**Choice of biaxial strain in the (0001) plane for a target strain normal to the plane in W2Mo2Se5S3 (P3m1)**

For W2Mo2Se5S3 (P3m1), the strain normal to the plane is to be brought to 0.26 %, within 0.06 %, by choice of biaxial strain in the (0001) plane. Each run is a calculation with PBE+D3(BJ) in GPAW 26.7.0. Admissible settings: -1.5, -0.75, +0.75 and +1.5 %. No intermediate values can be computed.

Starting at +0.75 % gives -0.28 %.
With the value too low, the next setting is chosen on the side indicated by physics: a crystal that is stretched in a plane usually gets thinner across it. This gives -0.75 %, with the result 0.27 %.
The deviation from the target 0.26 % is within the tolerance. The search ends here.